## Finding the share of In replaced by Bi at which InAgO2 (R-3m) reaches a target density

The aim is to find the share of In replaced by Bi at which the density of InAgO2 (R-3m) equals 7.67 g/cm³ to within 0.05 g/cm³. I use PBEsol calculations carried out with the unnamed code. For this question I was limited to 0, 33.3, 66.7 and 100 %.

At 33.3 %, the first calculation yields 7.57 g/cm³.

The value lies below the target. With only one point I cannot tell the direction, so I try 66.7 % next and obtain 7.81 g/cm³.

Neither 33.3 % nor 66.7 % reaches 7.67 g/cm³ within the tolerance, although these neighbouring settings enclose it. I therefore report 33.3 %, whose result of 7.57 g/cm³ is the closest. From a linear interpolation between the two results, the target would be met at about 47 %.